To find the thickness of a film with (111) faces at which the ionisation energy of Li2S (antifluorite) comes to 4.72 eV within 0.01 eV, we ran revPBE+D3(BJ) calculations in PySCF 2.15.1. Before these calculations, all structures had already been relaxed with PBE. Only the settings 6.6, 9.9, 13.2 and 16.5 Å were available for the runs.

The search began at 9.9 Å. The result was 4.66 eV. Too low. With only one point the direction was unclear, so we ran a second calculation at 16.5 Å, which gave 4.61 eV. The value moved away from the target, and the next run was placed on the other side, at 6.6 Å. It gave 4.72 eV. With that, the target was met and the search was closed.

All runs described above are listed below in the order in which they were made.

```
thickness (Å)	ionisation energy (eV)
9.9	4.66
16.5	4.61
6.6	4.72
```